For 11 crystals of space group R3m that contain carbon, the aim was to find one with a formation energy of -0.5821 eV/atom, within 0.0500 eV/atom. The formation energy was obtained one candidate at a time, with r2SCAN in the unnamed plane-wave code.

The table below gives the volume per atom for each candidate, as obtained in earlier calculations.

```
candidate    volume per atom (Å³)
Si5C3                      12.399
V2AlC                      11.837
GeSn2C                     22.115
CuCSN                      16.957
TiWPC                      12.731
HfTaVC2                    12.485
NbVCN                       9.991
MoGeC2                     12.492
Cu4SeC4S3N4                17.569
HfTa2Nb2C5                 11.415
VWCS                       12.300
```

In the search, use was made of earlier results for crystals of space group R3m that contain carbon, which show that a higher formation energy is mostly found together with a larger volume per atom.

The first calculation was done for CuCSN and gave a formation energy of 0.0973 eV/atom.

The result exceeded the target, and HfTaVC2, whose volume per atom was 12.485 Å³, was chosen for its smaller volume per atom. It gave -0.6874 eV/atom.

From a straight line through the last two results, a volume per atom of about 13.085 Å³ would be needed. TiWPC, with 12.731 Å³, is the closest of those left and gave -0.5775 eV/atom.

This lies within the tolerance, and the search was stopped after three runs, with this crystal as the result.